Target: a Fermi velocity of 8.709 ×10⁵ m/s for GaAuTe2 (R-3m), within 0.030 ×10⁵ m/s, set by pressure. Runs use PBE in ABINIT 10.8.3. The accessible settings are limited to 0, 1, 2 and 4 GPa.

The first run, at 2 GPa, gives 8.449 ×10⁵ m/s. Since the result is too low and the direction is not yet known, a second run at 4 GPa follows, giving 8.720 ×10⁵ m/s.

The target 8.709 ×10⁵ m/s is met within the tolerance, which ends the search after two runs. Interpolated between runs, 8.709 ×10⁵ m/s corresponds to about 3.92 GPa.